Task: find which of 12 crystals of space group Cmcm has a minimum direct gap of 4.666 eV, within 0.200 eV. The minimum direct gap is calculated for one candidate at a time, with GLLB-SC in GPAW. All geometries come from a prior relaxation with PBEsol. The table lists the known mean atomic mass of each candidate.

```
candidate,mean atomic mass (u)
K2AuSb,99.2
K2AuBi,121.0
VGaS4,41.5
Sc2InN3,41.1
TlCl,119.9
CsCu2Cl3,61.1
Li4TiO4,15.5
MgZr2O5,35.8
CsCu2I3,106.8
K2AuAs,87.5
MgCdHF3,32.5
K2AuP,76.5
```

Guide for the choice: among crystals of space group Cmcm, a higher mean atomic mass has mostly come with a smaller minimum direct gap in earlier results.

Start: CsCu2I3, with a minimum direct gap of 3.866 eV.

The value falls short. A crystal with a lower mean atomic mass should help. K2AuSb, at 99.2 u, gives 2.326 eV.

K2AuSb went the wrong way. So the mean atomic mass is not all that counts. We go on. Since the result is too low, I moved to CsCu2Cl3, whose mean atomic mass is lower at 61.1 u. The result is 4.717 eV.

This is the crystal that was looked for. The search ends after three runs.